# Matching a target basal-plane lattice thermal conductivity at 300 K within crystals that contain magnesium

We ask which of 12 crystals that contain magnesium has a basal-plane lattice thermal conductivity at 300 K of 17.1 W/(m K), within 0.8 W/(m K), and calculate the basal-plane lattice thermal conductivity at 300 K one candidate at a time with PET-MAD-S 1.6 in UPET 0.3.1.

The known mean atomic mass of all candidates appears in the table below.

```
candidate           mean atomic mass (u)
MgZn3Te4 (I-42m)                    91.4
MgHg4Te5 (I-4m2)                   146.5
MgZn3Se4 (I-42m)                    67.0
MgPbSe2 (R-3m)                      97.4
MgZn3Te2Se2 (P3m1)                  79.2
MgZn2O3 (I-4m2)                     33.8
MgCd2S3 (I-4m2)                     57.6
MgZn3S4 (I-42m)                     43.6
Cs2Mg2SbP (P4mm)                    77.9
MgZn4S5 (I-4m2)                     44.6
MgZn2SeS2 (I-4m2)                   49.7
BaMg2Sb2 (P-3m1)                    85.9
```

Among crystals that contain magnesium, a higher mean atomic mass mostly goes with a lower basal-plane lattice thermal conductivity at 300 K, according to earlier results. The search uses this to pick the next candidate.

The first candidate is Cs2Mg2SbP, and its basal-plane lattice thermal conductivity at 300 K comes out as 2.3 W/(m K). The result falls short of the target. We therefore pick MgZn2O3, whose mean atomic mass is lower at 33.8 u, and obtain 41.3 W/(m K). A linear estimate from the last two results suggests a mean atomic mass of about 61.2 u. Among those left, MgCd2S3 is closest with 57.6 u. Its result is 10.1 W/(m K). From a linear estimate, the target lies at a mean atomic mass of about 52.3 u. Among the candidates left, MgZn2SeS2 is closest with 49.7 u, giving 16.6 W/(m K). This crystal meets 17.1 W/(m K), and the search concludes.